We have 10 crystals that contain antimony and want the one whose Young's modulus is 38 GPa, within 5 GPa. Each candidate gets its own AM05 calculation in SIESTA 5.4.2, one after another. To start with, this is the mean nearest-neighbour distance of each candidate from earlier calculations:

\begin{tabular}{lrr}
\hline
candidate & structure & mean nearest-neighbour distance (Å) \\
\hline
GaAlSb2 & R3m & 2.670 \\
TaAg2SbO6 & R-3 & 2.065 \\
Ga2SbP & P-4m2 & 2.480 \\
GaCu6Sb & Pmm2 & 2.565 \\
K2TaSbO6 & Fm-3m & 2.155 \\
YSb & rock salt & 3.062 \\
In4Sb3P & P-43m & 2.706 \\
Ta2SbPS2 & Cm & 2.491 \\
NaMgSb & P4/nmm & 3.007 \\
AlSb & wurtzite & 2.679 \\
\hline
\end{tabular}

Among earlier results for crystals that contain antimony, those with a larger mean nearest-neighbour distance mostly have a lower Young's modulus, so that is what guides the choice here. The first candidate is GaCu6Sb, with a Young's modulus of 134 GPa. The result is too high, so a crystal with a larger mean nearest-neighbour distance comes next: NaMgSb, with a mean nearest-neighbour distance of 3.007 Å. It gives 40 GPa. With that result, close to 38 GPa, this crystal is the one the search was looking for.